### Going through films with (100) faces that contain oxygen to match an ionisation energy

Let's search 16 films with (100) faces that contain oxygen for one whose ionisation energy comes to 4.2 eV, within 0.2 eV, calculating one candidate at a time with r2SCAN in VASP. So we start from what earlier calculations give for the mean nearest-neighbour distance of each candidate:

| candidate | crystal structure | film | mean nearest-neighbour distance (Å) |
|---|---|---|---|
| NbVBi2O8(100) | I-4m2 | 3.7 Å | 1.855 |
| CuBiSeO(100) | P4/nmm | 7.8 Å | 2.266 |
| GeO2(100) | Pbcn | 4.3 Å | 1.762 |
| HfTiO4(100) | Pmma | 5.8 Å | 1.908 |
| MnSeO3(100) | Pnma | 6.0 Å | 1.793 |
| CaLaAlO4(100) | I4mm | 9.3 Å | 2.020 |
| LaTi2TaO8(100) | I-4m2 | 10.6 Å | 1.870 |
| SiGeO4(100) | Cmmm | 9.2 Å | 1.766 |
| SnO2(100) | rutile | 12.1 Å | 2.039 |
| K2Zn6O7(100) | P4_2/mnm | 10.8 Å | 2.015 |
| NaNiO2(100) | C2/m | 10.0 Å | 1.974 |
| Cd2Sn3O8(100) | C2/m | 10.6 Å | 2.074 |
| CaSO4(100) | Cmcm | 3.5 Å | 1.623 |
| CsAuO(100) | Cmcm | 8.7 Å | 2.336 |
| Al2O3(100) | C2/m | 11.5 Å | 1.783 |
| ZrGeO4(100) | Cmmm | 9.8 Å | 1.905 |

So for films with (100) faces that contain oxygen, earlier results say the mean nearest-neighbour distance and the ionisation energy mostly move in opposite directions. A larger mean nearest-neighbour distance tends to mean a lower ionisation energy, and we pick on that basis.

Our first calculation is for SiGeO4(100), which comes to 8.2 eV. The value is too high. A crystal with a larger mean nearest-neighbour distance is taken next, CuBiSeO(100) (2.266 Å), and gives 4.3 eV. Here we have it: this crystal is the one we wanted.